# The biaxial strain in the (110) plane that gives Li2O (antifluorite) a chosen mean nearest-neighbour distance

For Li2O (antifluorite), the aim is to locate the biaxial strain in the (110) plane at which the mean nearest-neighbour distance equals 1.9880 Å within 0.0005 Å. The runs below were done with r2SCAN in VASP. Calculations for this entry are available only at 0, +1.2, +2.4 and +3.6 %.

A first calculation at +1.2 % returns 1.9833 Å. So far the result is too low. It is known that stretching a crystal usually moves its atoms apart, so +3.6 % is the natural next step, and it gives 1.9880 Å. This result lies within the tolerance, and the search ends.